## Screening elemental crystals by their longitudinal speed of sound

Calculations with EAM in LAMMPS are used to identify which of 12 elemental crystals reaches a longitudinal speed of sound of 5.4 km/s, within 0.1 km/s, by taking the candidates one at a time.

The table below lists, for each candidate, the mean nearest-neighbour distance obtained in earlier calculations.

```
candidate  structure  mean nearest-neighbour distance (Å)
W                bcc                                2.741
Ta               bcc                                2.860
Pb               fcc                                3.500
Mo               bcc                                2.728
Ru               hcp                                2.652
Re               fcc                                2.755
Pt              R-3m                                2.770
Pt               hcp                                2.769
Zr               fcc                                3.204
Zr               hcp                                3.188
Mg              C2/m                                3.177
Ti            P6/mmm                                2.725
```

Earlier results for elemental crystals show that those with a larger mean nearest-neighbour distance mostly have a lower longitudinal speed of sound. This trend guides the choice of which candidate to try next.

1. Our first calculation is for Ta, and it returns a longitudinal speed of sound of 4.1 km/s.
2. Being below the target, the result points toward a smaller mean nearest-neighbour distance, so we calculate Ru (2.652 Å) and find 7.6 km/s.
3. A linear estimate from the last two results places the target at a mean nearest-neighbour distance of roughly 2.783 Å. Among those left, Pt (R-3m), with 2.770 Å, is nearest, and its result is 3.9 km/s.
4. From the last two points, a straight line reaches the target at a mean nearest-neighbour distance of about 2.722 Å. We therefore calculate Ti, whose mean nearest-neighbour distance of 2.725 Å is closest, and obtain 5.8 km/s.
5. That result is too high, so a crystal with a larger mean nearest-neighbour distance comes next: Re, whose mean nearest-neighbour distance is 2.755 Å. It gives 5.3 km/s.

With that, the search is over, since this crystal matches the target within the tolerance after five runs.